# Screening crystals that contain cobalt for a chosen density

The problem is to find which of 11 crystals that contain cobalt has a density of 9.58 g/cm³, within 0.30 g/cm³. The density is calculated with PBEsol in CP2K 2026.2, for one candidate at a time.

The table below gives the mean atomic mass of every candidate, which is known beforehand.

\begin{tabular}{lrr}
\hline
candidate & structure & mean atomic mass (u) \\
\hline
ScCo6Ge6 & P6/mmm & 64 \\
CoNiIrMo & Pmmm & 101 \\
NbCoIrRu & Pmmm & 111 \\
Co2NiPtSi8 & C2/m & 50 \\
La3Co2 & R-3 & 107 \\
Al3CoCu & P3m1 & 41 \\
CoRu3Si2Ge2 & Pm & 70 \\
CoNi3Si2Ge2 & P4mm & 55 \\
CoNiPd2Si2Ge2 & Pm & 66 \\
Ti3Co4Pt & R-3m & 72 \\
Al8CoCu3 & C222 & 39 \\
\hline
\end{tabular}

Since earlier results for crystals that contain cobalt show that a higher mean atomic mass mostly accompanies a higher density, we let the mean atomic mass guide the choice. The first calculation, for CoNiIrMo, yields a density of 13.59 g/cm³. Since the value is too high, the next candidate should have a lower mean atomic mass. We choose CoNiPd2Si2Ge2 (66 u), which gives 7.85 g/cm³. Assuming a straight-line relation between the last two results, we arrive at a mean atomic mass of about 77 u. Taking Ti3Co4Pt, at 72 u the nearest remaining, we find 9.57 g/cm³. This meets the requirement, and the search is complete after three runs.